## Target density for As2Se3 (C2/m) and the pressure that yields it

Search for As2Se3 (C2/m): at what pressure is the density equal to 5.974 g/cm³, within 0.030 g/cm³? Each run is a rev-vdW-DF2 calculation in VASP 6.6.1. Runs are available only at 0, 1.5, 3 and 4.5 GPa.

Starting at 0 GPa gives 5.404 g/cm³. The value is too low, and pressure raises the density. So 3 GPa comes next. It gives 5.825 g/cm³. A straight line through the last two runs reaches the target at about 4.1 GPa. The nearest setting available is 4.5 GPa. It gives 5.981 g/cm³. This is within the tolerance. The search ends.

For reference, the table repeats all runs in the order they were carried out.

| pressure (GPa) | density (g/cm³) |
|---|---|
| 0 | 5.404 |
| 3 | 5.825 |
| 4.5 | 5.981 |